Here the biaxial strain in the (001) plane is varied until the volume per atom of B3Sb2As (Imm2) lies within 0.030 Å³ of 15.984 Å³. Every run uses LDA and the program CP2K. The settings at which a run can be made are -1.5, -0.75, 0, +0.75 and +1.5 %, and none besides.

The opening run is made at +1.5 %, and it returns 16.322 Å³. As the current value is too high and stretching a crystal usually gives it more volume, the search moves to +0.75 %. This gives 16.151 Å³.

Drawing a straight line through the two most recent results, we expect the target near +0.02 %. We therefore run at 0 %, the closest setting to hand, and obtain 15.979 Å³. That result is close enough to the target of 15.984 Å³, and the search ends after three runs.

Below, the runs just described are set out in the order in which they were carried out.

| strain (%) | volume per atom (Å³) |
|---|---|
| 1.5 | 16.322 |
| 0.75 | 16.151 |
| 0 | 15.979 |